### Selecting among films that contain magnesium by surface energy

Among 17 films that contain magnesium, the task is to find one with a surface energy of 1.33 J/m², within 0.04 J/m². The surface energy is calculated with r2SCAN in the unnamed code, one candidate at a time.

The following table gives the mean nearest-neighbour distance of the candidates, based on earlier calculations.

| candidate | crystal structure | film | mean nearest-neighbour distance (Å) |
|---|---|---|---|
| Mg3Zn2O5(010) | Immm | 6.4 Å | 2.098 |
| MgS2(11-20) | R-3m | 4.0 Å | 2.203 |
| BaMg2As2(11-20) | P-3m1 | 8.9 Å | 2.749 |
| MgTiO3(0001) | R-3 | 18.7 Å | 1.875 |
| ScAlMgO4(11-20) | R3m | 8.2 Å | 1.894 |
| Mg2CdHgTe4(11-20) | P3m1 | 9.2 Å | 2.761 |
| Mg2Pt(101) | I4/mcm | 10.5 Å | 2.637 |
| MgCdHg3S5(100) | Imm2 | 6.2 Å | 2.476 |
| Mg3ZnIn2(010) | P-62m | 5.0 Å | 2.939 |
| La2MgMnO6(11-20) | R-3 | 5.5 Å | 1.957 |
| Mg4ZnO5(010) | Immm | 4.2 Å | 2.099 |
| Mg2Zn3CdO6(10-10) | P31m | 5.0 Å | 1.920 |
| Sr2MgSb2(010) | Cmc2_1 | 8.8 Å | 3.013 |
| BaMg2Ge2(100) | I4/mmm | 9.2 Å | 2.803 |
| MgBe2As2(11-20) | P-3m1 | 11.3 Å | 2.337 |
| MgGeP2(010) | Pna2_1 | 8.2 Å | 2.328 |
| Mg2C(111) | antifluorite | 18.8 Å | 2.346 |

The selection is guided by a trend seen in earlier results for films that contain magnesium: a larger mean nearest-neighbour distance mostly comes with a lower surface energy.

The search begins with Mg3Zn2O5(010). Its surface energy is 0.99 J/m². This is too low, so the next candidate has a smaller mean nearest-neighbour distance: MgTiO3(0001), whose mean nearest-neighbour distance is 1.875 Å. It gives 2.13 J/m². This is too high, so the next candidate has a larger mean nearest-neighbour distance: La2MgMnO6(11-20), whose mean nearest-neighbour distance is 1.957 Å. It gives 1.28 J/m². A straight line through the last two results puts the target at a mean nearest-neighbour distance of about 1.952 Å. Of the candidates left, Mg2Zn3CdO6(10-10) comes nearest, at 1.920 Å, and it gives 1.33 J/m². With this result, the search for a crystal near 1.33 J/m² is complete.